Locating the pressure at which CdS (zinc blende) reaches a target lattice parameter a

CdS (zinc blende): the pressure is sought at which the lattice parameter a equals 5.7313 Å within 0.0050 Å. Runs use LDA in SIESTA. The available settings are limited to 0, 1, 2 and 4 GPa.

At 0 GPa the result is 5.7828 Å.

The value is too high. Since pressure usually shortens the lattice parameters, the next setting is 2 GPa, which gives 5.7291 Å.

This meets the target. Result: 2 GPa, 5.7291 Å, after two runs.

The interpolated setting for exactly 5.7313 Å is about 1.92 GPa.